The strain along [001] under uniaxial stress at which Li6BrClO2 (P4/mmm) has the wanted band gap

The question is which strain along [001] under uniaxial stress gives Li6BrClO2 (P4/mmm) a band gap of 4.41 eV, to within 0.01 eV. I answered it with PBE calculations in ABINIT 10.8.3. Runs are only available at 0, +1.2, +2.4 and +3.6 %.

I started at 0 % and got 4.61 eV. The value from the first run, at the edge of the available settings, is too high. That leaves one direction only, and +1.2 % gives 4.54 eV. The last two runs, joined by a straight line, put the target near +3.4 %. The closest available, +3.6 %, gives 4.41 eV. Close enough to 4.41 eV, so that ends the search after three runs.